Formation energy across crystals that contain niobium: locating a target value

Which of 13 crystals that contain niobium reaches a formation energy of -2.59 eV/atom, to within 0.10 eV/atom? Candidates are calculated in turn with PBEsol in CP2K 2026.2.

The table below lists the mean nearest-neighbour distance of every candidate, taken from earlier calculations.

```
candidate              mean nearest-neighbour distance (Å)
TaNbAsP (Imm2)                                        2.55
NbFeBi (half-Heusler)                                 2.63
LaNbSi2O8 (I-4m2)                                     1.75
NbPSe4 (Cmmm)                                         2.54
NaNbO3 (R-3)                                          1.99
ZrNb2PdSi4 (Pm)                                       2.50
NbSiSnC (P3m1)                                        2.20
NbSiP (P4/nmm)                                        2.55
Hf3NbO8 (Amm2)                                        2.05
Y2TaNbO8 (P2)                                         1.97
NbV2N3 (P-6)                                          1.95
ZrNbN2 (R-3m)                                         2.23
KLiNb2O6 (R32)                                        2.08
```

Earlier results show a trend among crystals that contain niobium: the mean nearest-neighbour distance and the formation energy mostly rise together, so a larger mean nearest-neighbour distance points to a higher formation energy. The candidates are chosen accordingly.

The first candidate is Hf3NbO8, with a formation energy of -3.36 eV/atom.

With the result below the target, the search moves to a larger mean nearest-neighbour distance and takes NbSiSnC (2.20 Å), which gives 0.86 eV/atom.

A straight line through the last two results puts the target at a mean nearest-neighbour distance of about 2.08 Å. Of the remaining candidates, KLiNb2O6 comes nearest with 2.08 Å and gives -2.53 eV/atom.

This is the crystal sought, and the search ends.